The question here is which of 10 crystals of space group P3m1 that contain tellurium reaches a band gap of 0.60 eV, within 0.07 eV. Candidates are calculated one after the other with r2SCAN, using the unnamed code. The table below lists the formation energy of each candidate, taken from earlier calculations.

\begin{tabular}{lr}
\hline
candidate & formation energy (eV/atom) \\
\hline
MgZn3Te4 & -0.6724 \\
Pb3Te2Se & -0.3770 \\
Zn4TeSe2S & -0.7679 \\
MgCdTe2 & -0.8109 \\
Zn2Hg2TeSe2S & -0.4594 \\
Zn4TeSe3 & -0.7488 \\
Zn6TeSeS4 & -0.8521 \\
Hg4TeSe3 & -0.2238 \\
ZnBeTeSe & -0.6686 \\
HgCdTe2 & -0.3753 \\
\hline
\end{tabular}

Within crystals of space group P3m1 that contain tellurium, previous results show an opposite trend between the two properties: as the formation energy increases, the band gap mostly decreases. The next candidate is chosen with this in mind.

For the first candidate, MgCdTe2, the calculation gives 1.84 eV.

The last result is too high, so a crystal with a higher formation energy is next: Zn2Hg2TeSe2S, whose formation energy is -0.4594 eV/atom. It gives 0.00 eV.

Too low, so the next choice is ZnBeTeSe, whose formation energy is lower (-0.6686 eV/atom). The result is 1.84 eV.

The search ends here without a match. Judging by the results so far and by the rule that guided the search, the wanted crystal should have a formation energy between -0.6686 eV/atom and -0.4594 eV/atom, but none of the untried candidates lies in that range. The closest result was that of Zn2Hg2TeSe2S, at 0.00 eV.